We search 16 crystals that contain nitrogen for an effective hole mass of 0.245 mₑ within 0.050 mₑ, calculating each candidate separately with rSCAN in GPAW 26.7.0. A prior relaxation with PBEsol provides the crystal structures for these calculations. Earlier calculations give the minimum direct gap of each candidate, listed below.

| candidate | minimum direct gap (eV) |
|---|---|
| InAlN2 (R3m) | 1.2 |
| AlGa2BN4 (P-42m) | 3.5 |
| YAlN2 (P3m1) | 2.9 |
| YAlN2 (C2) | 2.7 |
| AlBPN (P3m1) | 1.7 |
| Ga3In2N5 (C2) | 1.1 |
| GaAlN2 (R3m) | 3.4 |
| ScGaN2 (R3m) | 2.8 |
| Al2GaP2N (I-4m2) | 0.8 |
| YScN2 (P3m1) | 2.2 |
| ScAlGa2N4 (P-42m) | 3.5 |
| Al2GaInN4 (P-42m) | 2.4 |
| GaAlN2 (C2) | 2.7 |
| ScInN2 (R3m) | 1.7 |
| YAl4BN6 (P3m1) | 2.9 |
| AlIn2N3 (P3m1) | 0.7 |

This trend holds for crystals that contain nitrogen in earlier results: as the minimum direct gap gets larger, the effective hole mass mostly gets larger. It guides which candidate comes next. First, we calculate YAl4BN6 and obtain 0.968 mₑ. Since the value is too high, we move to a smaller minimum direct gap and calculate ScInN2 (1.7 eV), which yields 0.931 mₑ. The result exceeds the target. We pick AlIn2N3, with a smaller minimum direct gap of 0.7 eV, and obtain 0.264 mₑ. This is the crystal the search looks for, so the search stops.